This section searches 10 crystals that contain germanium for a mean nearest-neighbour distance of 2.4175 Å ± 0.0400 Å. Calculations use PBEsol in VASP 6.6.1, one candidate at a time. The candidates and their known mean atomic mass:

| candidate | mean atomic mass (u) |
|---|---|
| HfGe3O8 (P2) | 43.7 |
| Ge2SeS (R-3m) | 64.1 |
| EuGe2 (CdI2 type) | 99.1 |
| SrGe2O5 (P-1) | 39.1 |
| Si5Ge5Pb2 (Pm) | 76.5 |
| GeSnTe2 (R-3m) | 111.6 |
| Ge2Sn3C (Imm2) | 85.6 |
| PtRu3Si3Ge (Pm) | 81.9 |
| TaGeC2 (P6_3mc) | 69.4 |
| GdAgGe (P-62m) | 112.6 |

Earlier results for crystals that contain germanium show that those with a higher mean atomic mass mostly have a larger mean nearest-neighbour distance. This guides the choice of candidates.

The first candidate is HfGe3O8. Its mean nearest-neighbour distance is 1.8783 Å. The result falls short of the target. The next choice, Si5Ge5Pb2, has a higher mean atomic mass of 76.5 u and gives 2.4365 Å. This is the crystal being searched for, and the search ends.